Among 8 films with (11-20) faces that contain palladium, we look for one whose surface energy comes to 0.906 J/m² within 0.020 J/m², calculating the surface energy with r2SCAN in VASP for one candidate after another.

The mean nearest-neighbour distance of each candidate is already known from earlier calculations and is listed in the following table.

| candidate | crystal structure | film | mean nearest-neighbour distance (Å) |
|---|---|---|---|
| PdTeSe(11-20) | P3m1 | 5.9 Å | 2.534 |
| Na2PdC2(11-20) | P-3m1 | 4.5 Å | 1.871 |
| PdAs2O6(11-20) | P-31m | 4.9 Å | 1.777 |
| FePdTe2(11-20) | P-3m1 | 8.0 Å | 2.657 |
| Ag3Pd(11-20) | P-6m2 | 7.0 Å | 2.761 |
| PdSe(11-20) | NiAs type | 5.7 Å | 2.530 |
| Rb2PdC2(11-20) | P-3m1 | 10.7 Å | 2.089 |
| In3Pd2(11-20) | P-3m1 | 4.5 Å | 2.787 |

Previous calculations on films with (11-20) faces that contain palladium indicate that the surface energy is mostly higher where the mean nearest-neighbour distance is larger. This relation, limited to films with (11-20) faces that contain palladium, is used to choose the next candidate. The search starts with PdAs2O6(11-20), and the result is 0.527 J/m². As the last result is too low, we move to Rb2PdC2(11-20), whose mean nearest-neighbour distance is larger at 2.089 Å, and obtain 0.338 J/m². With Rb2PdC2(11-20) the result moves away from the target rather than towards it. The mean nearest-neighbour distance is thus not all that matters, though it still guides the further search. Being too low, this points towards a larger mean nearest-neighbour distance. The candidate In3Pd2(11-20), with a mean nearest-neighbour distance of 2.787 Å, gives 0.899 J/m². With this value inside the tolerance, the crystal in question has been found.